We run UPET with PET-OMat-S on TiVW2N2 (C222_1) and change the biaxial strain in the (001) plane until the density lands on 12.002 g/cm³, within 0.020 g/cm³. We can only run calculations at -3, -2, -1 and 0 %, so those are the settings we have to work with.

Our first try is at 0 %, and it comes out at 11.507 g/cm³. Right now we are too low. Here the physics helps: stretching a crystal usually lowers its density. That points us to -1 %, which gives 11.655 g/cm³. Fitting a straight line to the last two results, we land at roughly -3.3 %. The closest setting is -3 %, and there we get 11.988 g/cm³. We are within the tolerance now, so we can stop. In total it takes three runs.